The goal is to find which of 12 crystals that contain zinc has a minimum direct gap of 5.00 eV, within 0.10 eV. The minimum direct gap is calculated with HSE06 in the unnamed plane-wave code, one candidate at a time. The crystal structures had been relaxed with PBE before these calculations.

The table below shows the known mean atomic mass of each candidate.

```
candidate           mean atomic mass (u)
ZnHg2Te3 (C2)                     141.56
Mg2ZnHgO4 (Amm2)                   47.32
TiZnO3 (Pna2_1)                    32.25
Zn5CdO6 (Cm)                       44.61
ZnSn2Te2Se (P3m1)                 106.16
ZnCd3O4 (C2/m)                     58.33
Mg2ZnO3 (Immm)                     27.00
Zn2Cd2Te3Se (R3m)                 102.17
Mg2Zn3Te3Se2 (R3m)                 78.55
Zn3Be2Te3Se2 (R3m)                 75.49
Zn4CdSnO6 (Cm)                     49.05
Mg3Zn3N4 (P2/m)                    32.51
```

Earlier results for crystals that contain zinc show a trend. Those with a higher mean atomic mass mostly have a smaller minimum direct gap. We use this to guide the choice.

I started with ZnSn2Te2Se. The calculation gives 1.10 eV.

This result is too low. So the next candidate should have a lower mean atomic mass. I chose Mg2ZnO3, with a mean atomic mass of 27.00 u. It gives 4.99 eV.

The result lies within the tolerance. This crystal is the answer, found after two runs.